## Adjusting pressure to reach a chosen maximum zone-centre phonon frequency without LO shift in TiSiC2 (R3m)

Question: at which pressure does the maximum zone-centre phonon frequency without LO shift of TiSiC2 (R3m) reach 758.08 cm⁻¹, within 3.00 cm⁻¹? Calculations with PBEsol in VASP 6.6.1 are used to find out. The available settings are 0, 3, 6 and 12 GPa, and no others can be run.

Run 1, at 0 GPa, yields 752.71 cm⁻¹. With the first run at the end of the range and the result too low, the search can only go one way. 6 GPa comes next and gives 782.64 cm⁻¹. The target lies between the results at 0 GPa and 6 GPa, so 3 GPa is next. It gives 767.86 cm⁻¹. Neighbouring settings 0 GPa and 3 GPa bracket 758.08 cm⁻¹, and neither result is within the tolerance. So no setting is found. 0 GPa comes closest with 752.71 cm⁻¹. Interpolating linearly gives about 1.1 GPa for the target.